Identifying a crystal with a given maximum zone-centre phonon frequency without LO shift among crystals of space group C2/m

We sought to identify which of 11 crystals of space group C2/m has a maximum zone-centre phonon frequency without LO shift of 146.5 cm⁻¹, to within 20.0 cm⁻¹, by calculating the maximum zone-centre phonon frequency without LO shift of one candidate at a time with PBEsol in the unnamed plane-wave code.

The table below gives the volume per atom of every candidate as known from previous calculations.

```
candidate   volume per atom (Å³)
Ta2WC3                      10.7
HfSi3O8                      8.9
GaIn2Cu3O6                  12.7
ZnSnO3                      12.2
GaInCu2O4                   12.3
Mg2CuHg3O6                  13.1
In3Ag2                      21.1
Nb4Cu2O11                   13.7
Zr2Nb2ReW                   18.6
ZrW3N4                      10.5
Pt4SiGe                     15.9
```

Among crystals of space group C2/m, earlier results show that a larger volume per atom generally goes with a lower maximum zone-centre phonon frequency without LO shift. This trend guided the choice of candidates.

The first candidate, HfSi3O8, gave a maximum zone-centre phonon frequency without LO shift of 876.5 cm⁻¹.

With the result above the target, the search moved to In3Ag2, whose volume per atom is larger at 21.1 Å³, and obtained 151.8 cm⁻¹.

As the value lies within the tolerance, this is the crystal sought, found after two runs.